Among 10 crystals of space group Cm, the one with a maximum zone-centre phonon frequency without LO shift of 354 cm⁻¹, within 20 cm⁻¹, was sought. The maximum zone-centre phonon frequency without LO shift was calculated for one candidate at a time with PET-OMat-S in UPET.

For each candidate, the volume per atom is known from previous calculations and is shown in the table below.

| candidate | volume per atom (Å³) |
|---|---|
| Ti4Nb4C5 | 12.96 |
| GaIn2AsP2 | 25.56 |
| NbWAs2P2 | 16.88 |
| Ti2Nb3CrN6 | 10.25 |
| Sc2Sn2Se5 | 26.73 |
| Sc2Al3InN6 | 10.34 |
| YScAl4N6 | 12.20 |
| Nb3WC2 | 13.85 |
| Li4SiGeTe6 | 30.83 |
| ZrHf2TiN4 | 11.34 |

The selection was guided by earlier results for crystals of space group Cm, in which a larger volume per atom is mostly accompanied by a lower maximum zone-centre phonon frequency without LO shift.

The first candidate is ZrHf2TiN4, whose maximum zone-centre phonon frequency without LO shift was calculated as 560 cm⁻¹. The target having been exceeded, NbWAs2P2 was chosen for its larger volume per atom of 16.88 Å³. Its calculation gave 357 cm⁻¹. Since the result corresponds to the target of 354 cm⁻¹, this crystal was taken as the one sought.